Target: a transverse strain of -0.20 % for Ba2ZrTiO6 (P4/mmm), within 0.04 %. Parameter: strain along [001] under uniaxial stress. Method: PBEsol in VASP. Calculations are available only at the following settings: -2, -1, +1 and +2 %.

The first run, at -2 %, gives 0.47 %.

So far the value is too high. It is known that a crystal that is stretched in one direction usually shrinks across it. The next setting is therefore -1 %, which gives 0.23 %.

A straight line through the last two runs reaches the target at about +0.8 %. The nearest available setting is +1 %, which gives -0.22 %.

The deviation from the target is within the tolerance, which ends the search.